The search concerns 9 crystals that contain germanium, of which one with a mean nearest-neighbour distance of 2.05 Å (within 0.02 Å) is wanted. Each mean nearest-neighbour distance is calculated separately with r2SCAN in VASP 6.6.1.

The mean atomic mass of each candidate is already known and is listed below.

```
candidate           mean atomic mass (u)
SiGe2 (I4_1/amd)                   57.78
Zn2Cu4GeSnSe8 (C2)                 75.50
LuCdGe (P6_3mc)                   120.00
GeSnO4 (C2)                        42.56
GeBi2Te2S2 (Cm)                   115.70
Mg2CdGeO4 (Cm)                     37.21
Si3Ge4Sn3 (R3m)                    73.09
Ge3C (P6_3mc)                      57.48
ZrSi5Ge6 (Cm)                      55.62
```

Earlier results for crystals that contain germanium indicate that a higher mean atomic mass mostly comes with a larger mean nearest-neighbour distance, and the candidates are chosen with this in mind.

GeBi2Te2S2 is calculated first and yields 2.63 Å. Too high a value is obtained, so the search moves to a lower mean atomic mass. For SiGe2, with 57.78 u, the result is 2.41 Å. As the value is too high, Mg2CdGeO4 is calculated next, its mean atomic mass being lower at 37.21 u. The result is 2.04 Å. The target value of 2.05 Å is reached with this crystal, after three runs in total.